For MgZnSe2 (R3m), the share of Se replaced by Te is varied until the volume per atom is within 0.3 Å³ of 24.9 Å³. All runs use PBEsol in VASP. The data set contains runs at 0, 25, 50, 75 and 100 % and at no other settings.

At 50 %, the first calculation yields 27.4 Å³. This is too high. A single run does not show which direction lowers the value, so a second run is made at 100 %. It gives 30.6 Å³.

A linear estimate based on the last two runs gives 11 %. The closest available setting is 0 %. It yields 24.2 Å³. The target falls between the values obtained at 0 % and 50 %, so the next run is at 25 %. Result: 25.8 Å³. The target 24.9 Å³ is bracketed but not met. The results for 0 % and 25 %, two neighbouring settings, both miss the tolerance. 0 % is the closer of the two, with 24.2 Å³. A linear fit through both results meets 24.9 Å³ at about 11 %.